**The biaxial strain in the (001) plane needed for a chosen band gap in ZrHf2GeO8 (P2/m)**

For ZrHf2GeO8 (P2/m), which biaxial strain in the (001) plane brings the band gap to 4.465 eV, within 0.004 eV? We calculate it with HSE06@PBE, using GPAW. The atoms sit where a prior r2SCAN relaxation put them. The settings we can actually compute are -1.5, -1, -0.5 and 0 %, and no others.

The first run, at 0 %, gives 4.413 eV. The first run used a setting at the end of the range. Its result was too low. Only settings on one side remain. The next run uses -0.5 %. It gives 4.437 eV. Fit a straight line to the last two results and the target lands at roughly -1.08 %. At -1 %, the nearest setting, we get 4.464 eV. The result matches 4.465 eV within the tolerance, which ends the search after three runs.